A target mean nearest-neighbour distance among crystals that contain niobium

Using r2SCAN+D3(BJ) in VASP 6.6.1, we work through 8 crystals that contain niobium, one at a time, in search of a mean nearest-neighbour distance of 1.8431 Å within 0.0200 Å.

We start from the known mean atomic mass of the candidates, listed below.

| candidate | structure | mean atomic mass (u) |
|---|---|---|
| Nb2Mo2Te3Se5 | Pm | 96.28 |
| NbGaF8 | Cmmm | 31.46 |
| NbNCl | Pmn2_1 | 47.45 |
| NbMoSe4 | P-3m1 | 84.12 |
| Hf3NbS8 | P2/m | 73.74 |
| NbSn3Se3S5 | P3m1 | 70.52 |
| NbPtS4 | P-3m1 | 69.37 |
| NbWTe2Se2 | P3m1 | 114.98 |

Earlier results for crystals that contain niobium show that those with a higher mean atomic mass mostly have a larger mean nearest-neighbour distance. This guides the choice of candidates.

For the first candidate, NbPtS4, the calculation yields 2.4295 Å.

Since the result is too high, the next candidate has a lower mean atomic mass. We choose NbGaF8 (31.46 u) and obtain 1.8558 Å.

With this value within the tolerance, the search has found its crystal after two runs.